This search looks among 12 crystals that contain zinc for a band gap of 1.74 eV, within 0.07 eV, calculating one candidate at a time with PBEsol+D3(BJ) in SIESTA.

For the candidates, earlier calculations provide the mean nearest-neighbour distance listed here.

```
candidate	mean nearest-neighbour distance (Å)
Zn3Hg3Te5S (P3m1)	2.62
Zn5SeS4 (I-4m2)	2.33
Mg3ZnO4 (Cmmm)	2.09
Mg2ZnCdO4 (Cm)	1.99
Zn2SeS (R3m)	2.35
Mg2ZnCdS4 (Cm)	2.39
Zn3Pb3Te5S (P3m1)	2.73
Mg2ZnCdSe4 (Cm)	2.51
MgZn3Se4 (P3m1)	2.45
Zn2SeS (P-4m2)	2.36
Zn3HgSe2S2 (Pmm2)	2.38
MgZnO2 (Pmc2_1)	1.96
```

The choice is guided by earlier results for crystals that contain zinc: those with a larger mean nearest-neighbour distance mostly have a smaller band gap.

MgZnO2 is the first candidate. Its band gap is 2.08 eV. Too high. Next comes Mg3ZnO4, whose mean nearest-neighbour distance is larger at 2.09 Å, and it gives 3.48 eV. With Mg3ZnO4, the result moved away from the target, against expectation from mean nearest-neighbour distance. Other factors play a part, and the search goes on. Mg2ZnCdSe4 follows, as its mean nearest-neighbour distance of 2.51 Å is larger and the last result was too high. The result is 1.76 eV. With the target of 1.74 eV met within the tolerance, this crystal is the one that was looked for.